**Tuning the volume per atom of NbWTe2S2 (P3m1) by strain along [11-20] under uniaxial stress**

We seek the strain along [11-20] under uniaxial stress for which the volume per atom of NbWTe2S2 (P3m1) equals 21.51 Å³ within 0.04 Å³. The calculations are done with PBE+D3(BJ) using GPAW. Calculations could be carried out at -3, -1.5, 0, +1.5 and +3 % and at no other settings.

Run one is at -3 %, with a result of 20.91 Å³. The result so far is too low. It is known that stretching a crystal usually gives it more volume. The next run therefore uses -1.5 %. It gives 21.08 Å³.

The last change helped but was not enough. The next setting is 0 %, which gives 21.29 Å³. A linear estimate from the last two points puts the target near +1.6 %. We run at +1.5 %, the closest setting available. The result is 21.48 Å³. The tolerance is met, and the search stops after four runs.